Which of 12 crystals of space group R-3m has a band gap of 3.302 eV, within 0.100 eV? We calculate the band gap with PBEsol+U in VASP 6.6.1, one candidate at a time. The calculations start from crystal structures that PBEsol has already relaxed. Our starting point is the mean atomic mass of each candidate, listed below.

```
candidate   mean atomic mass (u)
Ti2CO                      30.94
Gd2C                      108.84
Sc3NO3                     28.12
Ti3NO3                     29.37
MgZnO2                     30.42
Zn2AlGa3O8                 35.35
Al3NO3                     20.42
NaCrSe2                    58.23
Mg3Zn2O5                   28.37
GdFe3                      81.20
Sc3Zn2AlO8                 30.04
MnTl4SnF12                 67.73
```

Earlier results for crystals of space group R-3m show that those with a higher mean atomic mass mostly have a smaller band gap. We use this to guide the choice.

1. Our first choice, MnTl4SnF12, yields 2.353 eV.
2. Since the value lies below the target, we move to a lower mean atomic mass and take NaCrSe2, at 58.23 u. It yields 0.552 eV.
3. Against the rule of thumb, NaCrSe2 leaves us further from the target, which shows the limits of the mean atomic mass as a guide. We need a higher value, so we choose Al3NO3, with a lower mean atomic mass of 20.42 u. Its result is 4.092 eV.
4. We fit a straight line to the last two results and read off a mean atomic mass of about 28.86 u. Next is Mg3Zn2O5, whose mean atomic mass of 28.37 u is closest. It gives 3.312 eV.

With this crystal the search is complete after four runs, since it is the one we are looking for.